Goal: a minimum direct gap of 11.297 eV, within 0.200 eV, among 13 crystals of two elements. Method: G0W0@PBE in VASP, applied to one candidate after another. Before these calculations, all structures had been relaxed with LDA.

The candidates and their known mean atomic mass:

| candidate | mean atomic mass (u) |
|---|---|
| AlP (zinc blende) | 29 |
| AlN (zinc blende) | 20 |
| GeO2 (P3_221) | 35 |
| AlAs (wurtzite) | 51 |
| BP (zinc blende) | 21 |
| GaP (zinc blende) | 50 |
| BaO (rock salt) | 77 |
| TiO2 (rutile) | 27 |
| BN (zinc blende) | 12 |
| SnC (wurtzite) | 65 |
| WO3 (P4/nmm) | 58 |
| PbTe (zinc blende) | 167 |
| InP (zinc blende) | 73 |

Among crystals of two elements, a higher mean atomic mass mostly goes with a smaller minimum direct gap. Earlier results show this. It guides which candidate to try next. The search begins with BaO, which gives 3.086 eV. The last result is too low. So the next candidate has a lower mean atomic mass: BN, at 12 u. It gives 11.172 eV. The target is met by BN, at 11.172 eV. This took two runs.